The transverse strain of ZrHfO4 (Pmmn) is to be brought to 0.35 %, within 0.03 %, by a suitable choice of strain along [100] under uniaxial stress. The calculations use LDA in VASP. The choice is limited to -1, -0.5, +0.5 and +1 %, since these are the only settings at which runs can be made.

The search starts at +0.5 %, with a result of −0.17 %. Here the value is too low, and a crystal that is stretched in one direction usually shrinks across it. This points to −0.5 % as the next setting, which yields 0.17 %.

A linear estimate from the last two results places the target near −1.03 %, so the next run is at −1 %, the closest setting. It gives 0.34 %. The target, 0.35 %, is reached within the tolerance, so the search ends.